For 14 films with (11-20) faces, the surface energy is computed candidate by candidate with PBE in the unnamed plane-wave code until one reaches 1.37 J/m² within 0.05 J/m². From earlier calculations, the candidates have the following mean nearest-neighbour distances:

```
candidate           crystal structure    film  mean nearest-neighbour distance (Å)
MgSnO3(11-20)                     R-3  10.7 Å                               2.0320
In2CS(11-20)                      R3m   5.8 Å                               2.2639
GaIn4P5(11-20)                    R3m   8.3 Å                               2.4962
K4ZnSeC(11-20)                    R3m   5.5 Å                               2.5773
Cd3Hg2Se2S3(11-20)                R3m   8.6 Å                               2.5365
GaBP2(11-20)                     P3m1   7.1 Å                               2.0409
Si5C3(11-20)                      R3m   4.8 Å                               1.8115
CoCuSi4(11-20)                   R-3m   5.8 Å                               2.3414
Al2AsP(11-20)                     R3m   4.0 Å                               2.3478
Si9Pb(11-20)                      R3m   5.9 Å                               2.3556
Al3NiPt(11-20)                   P3m1   6.2 Å                               2.4693
ZnCd3Te2Se2(11-20)               P3m1   4.4 Å                               2.5981
Sb(11-20)                        R-3m   8.7 Å                               2.8921
ZnAlInO4(11-20)                   R3m   8.2 Å                               1.9235
```

For films with (11-20) faces, a lower surface energy is mostly found together with a larger mean nearest-neighbour distance, according to earlier results. Candidates are chosen accordingly.

The search starts with K4ZnSeC(11-20): 0.18 J/m². The result is too low. Next is a crystal with a smaller mean nearest-neighbour distance: ZnAlInO4(11-20), with 1.9235 Å. It gives 1.02 J/m². The last value lies below the target. Moving to a smaller mean nearest-neighbour distance, Si5C3(11-20) (1.8115 Å) is calculated, and 1.36 J/m² is obtained. Si5C3(11-20) meets the target with 1.36 J/m² (target 1.37 J/m²), after three runs.